Searching crystals of three elements for a target band gap

This section identifies which of 12 crystals of three elements has a band gap of 4.981 eV, within 0.200 eV. We calculated candidates one by one with EV93 in VASP. Structural relaxation had been done with r2SCAN before these calculations. Below, the candidates are listed with their known mean atomic mass.

\begin{tabular}{lr}
\hline
candidate & mean atomic mass (u) \\
\hline
MgIn2Se4 (I-42m) & 81 \\
AsNO (Cc) & 35 \\
Ru3MoGe4 (R3) & 86 \\
PNO (Cc) & 20 \\
TiRuO3 (R3c) & 39 \\
BaBe2As2 (I4/mmm) & 61 \\
LiLaO2 (P6\_3/mmc) & 44 \\
Zn2SeS (Cm) & 60 \\
VMoN2 (P-6m2) & 44 \\
Ca4As2O (I4/mmm) & 47 \\
Zn2CdO3 (P3m1) & 49 \\
AlAgS2 (P3m1) & 50 \\
\hline
\end{tabular}

The choice of candidates followed a trend from earlier results for crystals of three elements. In these, the band gap mostly falls as the mean atomic mass rises. For BaBe2As2, the first candidate, the band gap is 0.314 eV. The value is too low. The next candidate, PNO, has a lower mean atomic mass of 20 u and gives 5.461 eV. To lower the result, we chose AsNO, whose mean atomic mass is higher (35 u). This gives 2.933 eV. The search ends here with no result. The mean atomic mass sought lies between 20 u and 35 u, as follows from the computed values and the search rule. None of the uncomputed candidates falls in this window. The closest result remains that of PNO, at 5.461 eV, against a target of 4.981 eV.